This page records a search for the share of S replaced by P that brings the maximum gap near the Fermi level of Bi2S3 (sheet) to 0.760 eV (tolerance 0.010 eV), using LDA as implemented in SIESTA. The crystal structures used here had previously been relaxed with PBEsol. Results can be obtained at 0, 4.76, 8.33 and 16.67 %, but not at intermediate or further settings.

Starting at 4.76 %, the calculation returns 0.819 eV.

A second run at 16.67 % is needed to find the direction, since the value so far is too high. It returns 0.761 eV.

The result is within the tolerance, so no further runs are needed. The search required two runs in total.